### Matching a required band gap within a set of crystals that contain oxygen

The task is to pick out, from 11 crystals that contain oxygen, a crystal whose band gap is 5.602 eV within 0.200 eV. Candidates are run one after another with PBE+D3(BJ) in Quantum ESPRESSO 7.5. Before these runs the structures were relaxed with a different method, PBE. The table gives the mean atomic mass of every candidate, already known before the search.

| candidate | structure | mean atomic mass (u) |
|---|---|---|
| MgSeO4 | Cmcm | 28 |
| SnCO4 | Cc | 32 |
| SiO2 | P4_12_12 | 20 |
| LaLuAl2O6 | R32 | 46 |
| KZn4AsO3 | P-6m2 | 47 |
| Bi4PIO4 | C2/m | 106 |
| SiGe3O8 | C2 | 31 |
| LuAlGaInO6 | Cm | 48 |
| SiO2 | P3_221 | 20 |
| Ba2I2O | Cmmm | 109 |
| GeSnO4 | Cc | 43 |

In earlier results for crystals that contain oxygen, a smaller band gap was mostly found together with a higher mean atomic mass. This steers the choice. The first crystal calculated is MgSeO4, giving 2.924 eV. The value is too low, so the next pick has a lower mean atomic mass. SiO2 (P4_12_12), with 20 u, gives 5.529 eV. Match found: this is the crystal that was looked for. Search closed.